### Finding the biaxial strain in its plane that gives Nb2PdS6 (single layer) a chosen film height

The film height of Nb2PdS6 (single layer) is to be brought to 3.62 Å, within 0.01 Å, by a suitable choice of biaxial strain in its plane. The calculations use rev-vdW-DF2 in CP2K 2026.2. Calculations can be run only at the settings -2, -1, 0, +1 and +2 %, so the answer has to be taken from among these values.

The first run, at 0 %, gives 3.69 Å. This is too high. With only one run, the direction is not yet known, so a second run is made at -2 %. It gives 3.77 Å. Following a straight line through the last two runs, the target lies near +1.7 %. The next run uses +2 %, the nearest setting, and gives 3.62 Å. This is within the tolerance of the target, so the search ends after three runs.